Using UPET with PET-MAD-S 1.6, runs at several values of the pressure are made until the mean nearest-neighbour distance of SrCaHf2O6 (P4/mmm) is within 0.0020 Å of 2.1921 Å. Runs are available only at the following settings: 0, 2, 4, 6 and 8 GPa.

Starting at 0 GPa, the calculation gives 2.2169 Å. The value so far is too high. Since pressure usually brings the atoms closer together, the next setting to try is 4 GPa, and it gives 2.2011 Å.

The last two runs, joined by a straight line, give an estimate of about 6.3 GPa. The next run therefore goes to 6 GPa, the nearest available setting, giving 2.1935 Å. This is close enough to 2.1921 Å, so no further runs are needed.